The aim is to find, among 11 crystals that contain antimony, one with a minimum direct gap of 2.7 eV, within 0.1 eV. Candidates are calculated one after the other with mBJ in VASP. The structures used here come from a prior relaxation with PBEsol.

Known beforehand for all candidates is the mean atomic mass, given here:

| candidate | structure | mean atomic mass (u) |
|---|---|---|
| Sn2Sb2O7 | P2_1/c | 54 |
| CdSb2O6 | P-31m | 50 |
| AlGa3In2Sb6 | Cm | 100 |
| Ga4SbAs3 | Cm | 78 |
| TaSbO5 | Pmmm | 55 |
| Al8Sb3AsP4 | R3m | 49 |
| Al3GaSb4 | Pm | 80 |
| Li2TaSbO6 | R3 | 41 |
| GaInSbAs | Pmm2 | 95 |
| BiSbTe3 | Cc | 143 |
| CaMg2Sb2 | P-3m1 | 66 |

The search is guided by earlier results for crystals that contain antimony, in which a higher mean atomic mass mostly came with a smaller minimum direct gap.

For AlGa3In2Sb6, the first candidate, the minimum direct gap is 0.6 eV.

This is too low, so the next candidate has a lower mean atomic mass: Sn2Sb2O7, with 54 u. It gives 2.7 eV.

This matches 2.7 eV within the tolerance. The search ends here.